Cadmium-doped crystals: selection by substitution energy

The task is to find, among 11 cadmium-doped crystals, one with a substitution energy of 0.545 eV to within 0.100 eV. Candidates are calculated one by one with PBEsol in the unnamed code. The distance to the site's neighbours of each candidate is known from earlier calculations and is listed below.

```
candidate    crystal structure                                                             defect  mean distance to neighbours (Å)
GaIn4Sb5                   R3m                                         Cd-doped, cell of 30 atoms                             2.77
In4CuAg3Te8                P-4                                         Cd-doped, cell of 32 atoms                             2.80
Ga2Se3                      Cc                                         Cd-doped, cell of 50 atoms                             2.62
AlFeCo2                Heusler                                         Cd-doped, cell of 32 atoms                             2.53
MnInO3                P6_3/mmc                                         Cd-doped, cell of 30 atoms                             2.18
AlAs                 rock salt                                         Cd-doped, cell of 32 atoms                             2.74
Sc2O3                     C2/m                                         Cd-doped, cell of 45 atoms                             2.26
Ti3AlC                   Pm-3m                                         Cd-doped, cell of 35 atoms                             2.97
Sc2GaInN4               P2_1/m                                         Cd-doped, cell of 32 atoms                             2.30
AlAgTe2                     Pm                                         Cd-doped, cell of 32 atoms                             2.91
PdPtSi2                 P2_1/m  Cd-doped, −3% biaxial strain in the (010) plane, cell of 32 atoms                             2.70
```

The choice is guided by earlier results for cadmium-doped crystals, in which a larger distance to the site's neighbours is mostly accompanied by a lower substitution energy. The first calculation, for Cd-doped Ga2Se3, yields 0.919 eV. With the result above the target, Cd-doped PdPtSi2 follows, having a distance to the site's neighbours of 2.70 Å, which is larger. Its result is 2.990 eV. Cd-doped PdPtSi2 does not follow the expected tendency: its result moves away from the target, so factors other than the distance to the site's neighbours play a part. With the result above the target, Cd-doped Ti3AlC follows, having a distance to the site's neighbours of 2.97 Å, which is larger. Its result is 0.507 eV. That result is within the tolerance, and this crystal is therefore the one sought.